Goal: among 11 crystals that contain selenium, find one with a minimum direct gap of 2.625 eV (tolerance 0.060 eV). Each candidate is calculated separately in VASP 6.6.1 at the PBEsol0 level. All calculations start from structures relaxed with r2SCAN.

The mean atomic mass, already known, is listed for each candidate:

```
candidate    structure  mean atomic mass (u)
HgPbTeSe           R3m                153.59
Cd5TeSe4         I-4m2                100.55
CdPbTeSe           R3m                131.55
Be4Se3S          P-43m                 38.13
Pb3TeSe2          C2/c                151.19
Cd4Hg2Se3S3       P3m1                 98.66
MgAu2GeSe4       I-42m                100.84
Zn5TeSe4         I-4m2                 77.04
Cd4Pb2Se3S3       P3m1                 99.76
Mg2Cd4Se3S3       P3m1                 69.28
MgHgTeSe           R3m                107.87
```

Earlier results for crystals that contain selenium show that those with a higher mean atomic mass mostly have a smaller minimum direct gap. This guides the choice.

1. The first calculation, for Be4Se3S, gives 4.064 eV.
2. The result is above target. Next comes Cd4Hg2Se3S3, whose mean atomic mass is higher at 98.66 u, and it gives 1.459 eV.
3. By a straight-line estimate the target lies at a mean atomic mass of about 71.57 u. Next is Mg2Cd4Se3S3 (69.28 u), the closest left: 2.644 eV.

This is the crystal that was looked for, so the search stops here.